This search covers 12 crystals of space group Imm2. The target is a shear modulus of 92.01 GPa, within 7.00 GPa, and each candidate gets its own PBE run in the unnamed plane-wave code.

The table lists the volume per atom of each candidate from earlier calculations.

```
candidate	volume per atom (Å³)
LuYAl2O6	10.319
ZnCd4Te5	34.794
Al5AsP4	21.373
Zr3Sn3N8	13.775
Ca3Al2GaSb	27.006
TiNb3N4	10.662
HfPtSe2S2	23.102
Si2N2O	12.279
GaIn2SbAs2	29.650
Si4Ge4SnC	20.636
TiTaN2	10.394
Al2GaAsN2	14.085
```

Earlier results for crystals of space group Imm2 show that a larger volume per atom mostly goes with a lower shear modulus. This guides the choice.

First candidate: Si4Ge4SnC, with 50.31 GPa. Since the result is too low, the next candidate has a smaller volume per atom: Al2GaAsN2, at 14.085 Å³, giving 66.83 GPa. That falls short. A smaller volume per atom should help, so we take TiTaN2 with 10.394 Å³. It yields 191.99 GPa. A line through the last two points suggests a volume per atom of roughly 13.342 Å³. Among those left, Zr3Sn3N8 is closest at 13.775 Å³ and gives 79.29 GPa. Fitting a straight line to the last two results points to about 13.393 Å³ in volume per atom. Among those left, Si2N2O is nearest with 12.279 Å³. Its result is 88.28 GPa. Si2N2O reaches 88.28 GPa and meets the target. In all, five runs were needed.